The question is which of 13 crystals that contain arsenic has a band gap of 0.96 eV, within 0.06 eV. The band gap is calculated for one candidate at a time with mBJ in VASP. The crystal structures were relaxed beforehand with HSE06.

The mean atomic mass is already known for every candidate and is listed below.

```
candidate     structure  mean atomic mass (u)
B2AsP                Cm                    32
Cd2Ge2AsP3           C2                    67
BAs         zinc blende                    43
Cd2Si2AsP3           C2                    56
B4As3P               Cm                    37
ZnSiAs2           I-42d                    61
BeCdSi2As4          I-4                    60
Na3AsSe4          I-43m                    57
Al4Sb2AsP            Cm                    57
LuScAs2O8         I-4m2                    41
B2SbAs            P-4m2                    55
Cd2Sn2AsP3           C2                    79
Sc6AsN5            P31m                    35
```

Among crystals that contain arsenic, earlier results indicate that a higher mean atomic mass usually goes with a smaller band gap. That trend is used to guide the search.

The search begins with BeCdSi2As4, for which the band gap is 1.65 eV.

The result is too high, so a crystal whose mean atomic mass is higher comes next. That is Cd2Ge2AsP3 (67 u), which gives 1.44 eV.

That is too high, so the next candidate should have a mean atomic mass that is higher: Cd2Sn2AsP3, with 79 u. It gives 0.99 eV.

This is the one we were after, which ends the search after three runs.